Among 11 crystals of four elements, we look for one with a minimum direct gap of 4.360 eV, to within 0.200 eV. Candidates are calculated one after another with GLLB-SC in GPAW. The structures used here come from an earlier relaxation with PBE. The following table gives the known mean atomic mass for every candidate.

| candidate | structure | mean atomic mass (u) |
|---|---|---|
| HfSiSnO6 | P2 | 46.8 |
| AlGa6InP8 | Pm | 50.5 |
| SrCa3Hg2Sn2 | P-4m2 | 105.8 |
| BaSrTi2O6 | Amm2 | 41.7 |
| ZrHf2TiO8 | I-42m | 52.0 |
| CaTi2PbO6 | P4mm | 43.9 |
| MgCdC2O6 | R-3 | 25.7 |
| HfTiPb2S6 | Pmm2 | 83.3 |
| CdPbTeSe | Pmm2 | 131.5 |
| MgCu2SnS4 | I-4 | 49.8 |
| InCuGeS4 | I-4 | 54.2 |

For crystals of four elements, earlier results link mean atomic mass and minimum direct gap: where the mean atomic mass is higher, the minimum direct gap is mostly smaller. This trend guides the choice.

1. For the first candidate, CdPbTeSe, the result is 2.000 eV.
2. Below the target: the next choice is SrCa3Hg2Sn2, with a lower mean atomic mass of 105.8 u, giving 0.557 eV.
3. The result for SrCa3Hg2Sn2 moved away from the target, against the rule of thumb. So the mean atomic mass is not all that counts, and the search goes on. Since the result was below the target, I moved to a lower mean atomic mass and took AlGa6InP8 (50.5 u). This gave 2.254 eV.
4. Too low, so we move to a lower mean atomic mass. For MgCdC2O6, with 25.7 u, the result is 6.880 eV.
5. From a straight line through the two latest results, the target lies at a mean atomic mass of roughly 39.2 u. We take BaSrTi2O6, with 41.7 u, and obtain 4.454 eV.

The match is within the tolerance, so the search over crystals is complete.